### Searching iodine-doped crystals for a target substitution energy

This search looks for a substitution energy of 1.37 eV, within 0.09 eV, among 15 iodine-doped crystals, calculating one candidate at a time with PET-OMat-S in UPET.

Earlier calculations provide these distances to the site's neighbours for the candidates:

```json
[
  {"candidate": "MgZnSe2", "crystal structure": "P3m1", "defect": "I-doped, cell of 36 atoms", "mean distance to neighbours (Å)": 2.95},
  {"candidate": "GaCuSeS", "crystal structure": "Cc", "defect": "I-doped, +0.75% biaxial strain in the (001) plane, cell of 32 atoms", "mean distance to neighbours (Å)": 2.76},
  {"candidate": "Cd6Te2SeS3", "crystal structure": "P3m1", "defect": "I-doped, cell of 36 atoms", "mean distance to neighbours (Å)": 3.07},
  {"candidate": "Pt3Te4", "crystal structure": "R-3m", "defect": "I-doped, cell of 28 atoms", "mean distance to neighbours (Å)": 2.82},
  {"candidate": "Cd4Hg2Se5S", "crystal structure": "P3m1", "defect": "I-doped, cell of 36 atoms", "mean distance to neighbours (Å)": 3.08},
  {"candidate": "Mg2Cd3Se5", "crystal structure": "I-4m2", "defect": "I-doped, cell of 50 atoms", "mean distance to neighbours (Å)": 3.04},
  {"candidate": "ScSe", "crystal structure": "I4/mmm", "defect": "I-doped, −1.6% biaxial strain in the (001) plane, cell of 32 atoms", "mean distance to neighbours (Å)": 2.95},
  {"candidate": "GaSe", "crystal structure": "–", "defect": "I-doped, sheet, cell of 36 atoms", "mean distance to neighbours (Å)": 2.83},
  {"candidate": "GeSb2Te4", "crystal structure": "R3m", "defect": "I-doped, cell of 28 atoms", "mean distance to neighbours (Å)": 3.22},
  {"candidate": "InS", "crystal structure": "–", "defect": "I-doped, sheet, cell of 36 atoms", "mean distance to neighbours (Å)": 3.00},
  {"candidate": "Y4Te4SeS", "crystal structure": "Imm2", "defect": "I-doped, cell of 30 atoms", "mean distance to neighbours (Å)": 3.32},
  {"candidate": "Li2BrCl", "crystal structure": "Imma", "defect": "I-doped, cell of 32 atoms", "mean distance to neighbours (Å)": 2.84},
  {"candidate": "Co9S8", "crystal structure": "Fm-3m", "defect": "I-doped, cell of 34 atoms", "mean distance to neighbours (Å)": 2.38},
  {"candidate": "GeBi2Te4", "crystal structure": "–", "defect": "I-doped, sheet, cell of 28 atoms", "mean distance to neighbours (Å)": 3.28},
  {"candidate": "Hg3Te2Se", "crystal structure": "I-4m2", "defect": "I-doped, cell of 30 atoms", "mean distance to neighbours (Å)": 3.23}
]
```

Within iodine-doped crystals, earlier results indicate that the substitution energy is mostly lower where the distance to the site's neighbours is larger. This guides which candidate comes next.

First calculated is I-doped Y4Te4SeS: -0.06 eV.

This is too low, so the next candidate has a smaller distance to the site's neighbours: I-doped MgZnSe2, at 2.95 Å. It gives 1.45 eV.

This is the crystal the search was looking for.